# ReMoTe4 (P-6m2): steering its volume per atom with the pressure

The task is to find the pressure at which ReMoTe4 (P-6m2) has a volume per atom of 24.8 Å³, within 0.1 Å³. Calculations with rVV10, run in VASP, provide the answer. The available runs cover 0, 1, 2, 3 and 4 GPa and nothing in between.

The first run, at 1 GPa, gives 26.3 Å³.

The value so far is too high. Since pressure lowers the volume per atom, the next setting to try is 2 GPa, which gives 25.7 Å³.

The value moved toward the target without reaching it. Going further on, to 3 GPa, gives 25.3 Å³.

The last two results, joined by a straight line, suggest about 4.3 GPa. At 4 GPa, the nearest setting on offer, the value is 24.8 Å³.

With the target reached within the tolerance, no further runs are needed. In total the search took four runs.